For Re3B (Cmcm), the volume per atom is to be brought to 11.98 Å³, within 0.01 Å³, by choosing the biaxial strain in the (001) plane. Calculations with LDA in VASP 6.6.1 at different settings settle the question. Calculations are available only at -2.25, -1.5, -0.75 and 0 %, so the answer has to be chosen from among these settings.

We begin at −0.75 % and obtain 12.06 Å³. The result up to now is too high. It is known that stretching a crystal usually gives it more volume, so the setting should be changed in that sense, and we therefore try −2.25 %, obtaining 11.91 Å³. A straight line through the last two runs reaches the target at about −1.55 %. The nearest available setting is −1.5 %, which gives 11.98 Å³. Since this lies within the tolerance of the target value, we stop here, having made three runs in total.